## Finding the pressure that gives ZrRu (CsCl type) a chosen lattice parameter a

For ZrRu (CsCl type) I look for the pressure at which the lattice parameter a comes to 3.232 Å, within 0.002 Å, using PBEsol calculations in the unnamed code. My calculations are limited to the following settings: 0, 2, 4, 6 and 8 GPa.

To start, I take 2 GPa and get 3.221 Å.

Since the value is too low and pressure usually shortens the lattice parameters, I shift to 0 GPa. The result there is 3.232 Å. That meets the target 3.232 Å within the tolerance, and I stop.